## NaLaTi2O6 (Amm2): choosing the biaxial strain in the (010) plane to reach a target strain normal to the plane

The question here is at which biaxial strain in the (010) plane the strain normal to the plane of NaLaTi2O6 (Amm2) reaches 1.530 %, within 0.200 %. We answer it with SevenNet-0+D3(BJ) calculations in SevenNet 0.13.0. Keep in mind that calculations can be run only at -2.4, -1.2, +1.2 and +2.4 %, so the answer has to be one of these settings.

The search begins at -2.4 %, with a result of 1.970 %. The result so far is too high, and a crystal that is stretched in a plane usually gets thinner across it. On that basis the search continues with -1.2 %, which returns 0.968 %. No setting reaches the target of 1.530 % within the tolerance. The neighbouring settings -2.4 % and -1.2 % give results on either side of it, but neither is close enough. The closest is -2.4 %, with 1.970 %. A straight line between the two results reaches the target at about -1.9 %.